Which of 13 crystals that contain germanium has a Debye temperature of 457.4 K, within 20.0 K? To find out, I calculated the Debye temperature for one candidate at a time. I used PBEsol in the unnamed plane-wave code. Each candidate has a known mean atomic mass. These values are given below.

```
candidate          mean atomic mass (u)
ZnGeN2 (R3m)                      41.51
GaIr3Ge2 (P6/mmm)                131.94
VWGe (I4mm)                      102.47
Ti3GeN4O2 (P1)                    30.43
ZrGeO4 (I4_1/amd)                 37.98
BaAuSi2Ge (I4mm)                  92.62
Mg4Si2GeSnN8 (P1)                 28.55
HfGeN2 (R3m)                      69.78
Si3GeN4O2 (P1)                    24.49
Cu4SiGeTe6 (Cm)                   93.37
SiGeSnN4 (Pm)                     39.35
MgCdGe2P4 (I-4)                   50.73
Ge3TeSeS (P3m1)                   76.09
```

Among crystals that contain germanium, a higher mean atomic mass mostly goes with a lower Debye temperature. This is known from earlier results. It helps us choose the next candidate.

For the first run, I chose HfGeN2. Its calculated Debye temperature is 330.7 K. The last result is below the target. So I looked for a lower mean atomic mass. ZnGeN2 has a mean atomic mass of 41.51 u and gives 535.6 K. Following a linear estimate, the target should lie at a mean atomic mass of about 52.30 u. No remaining crystal is closer to this than MgCdGe2P4, at 50.73 u. Its result is 350.8 K. After three runs, no matching crystal was found. The search rule and the earlier results set the expected mean atomic mass between 41.51 u and 50.73 u. However, no untried candidate has a mean atomic mass in this interval. The nearest result belongs to ZnGeN2, with a value of 535.6 K.